This memo records a search among 14 crystals of space group R3m for a Debye temperature of 373.4 K within 10.0 K, calculating one candidate at a time with SevenNet-l3i5 in SevenNet 0.13.0.

For guidance, the already known mean atomic mass of the candidates is tabulated below.

```
candidate    mean atomic mass (u)
Mg5Te4S                      66.4
GaHgSbTe                    129.9
AlTlSeS                      85.6
Zn3CdSe3S                    72.2
Nb2AlCo7Mo3                  70.2
In7As3P4                     82.3
WMoC                         97.3
Nb2Co7WMo3                   82.3
TiTaSiC                      67.2
TiNbSiC                      45.2
AlGa4AsP4                    50.5
TiVSiC                       34.7
Ga6InSb5P2                   86.0
AlGaIn2Sb4                  101.7
```

For crystals of space group R3m, earlier results show that those with a higher mean atomic mass mostly have a lower Debye temperature. The next candidate is chosen on this basis. The search starts with AlGaIn2Sb4, which gives 175.9 K. The result is below the target, so the next candidate has a lower mean atomic mass: Mg5Te4S, at 66.4 u. It gives 205.9 K. To raise the value, a crystal with a lower mean atomic mass is taken: TiVSiC, at 34.7 u. Its result is 548.8 K. By a linear estimate from the last two results, the target lies at a mean atomic mass near 50.9 u. AlGa4AsP4, at 50.5 u, is the closest remaining candidate and gives 370.3 K. This is the crystal sought, and the search ends.